Which pressure gives In4Sb3As (P-4m2) a maximum zone-centre phonon frequency without LO shift of 191.15 cm⁻¹ within 0.90 cm⁻¹? Runs with PBE in VASP answer this. The available settings are limited to 0, 1, 2 and 3 GPa.

At 0 GPa the value is 184.29 cm⁻¹. With the value from the extreme setting too low, the search moves inward to 2 GPa, which gives 193.98 cm⁻¹. The last two runs, joined by a straight line, put the target near 1.4 GPa. At 1 GPa, the closest setting available: 189.29 cm⁻¹. The available settings cannot reach 191.15 cm⁻¹ within tolerance. It falls between the results for the neighbours 1 GPa and 2 GPa, of which 1 GPa is nearer at 189.29 cm⁻¹. Linear interpolation suggests a setting of about 1.4 GPa.